Finding the pressure at which HfWO5 (I4mm) reaches a target density

We look for the pressure at which HfWO5 (I4mm) has a density of 5.42 g/cm³. A difference of 0.01 g/cm³ is allowed. The runs use PBE in VASP 6.6.1. Only a fixed set of settings can be used. These are 0, 1.5, 3, 4.5 and 6 GPa.

At 4.5 GPa, the first run gives 5.55 g/cm³. With the value too high, and knowing that pressure raises the density, we choose 1.5 GPa. This run gives 5.42 g/cm³. We have reached the target. The setting is 1.5 GPa, and the value is 5.42 g/cm³.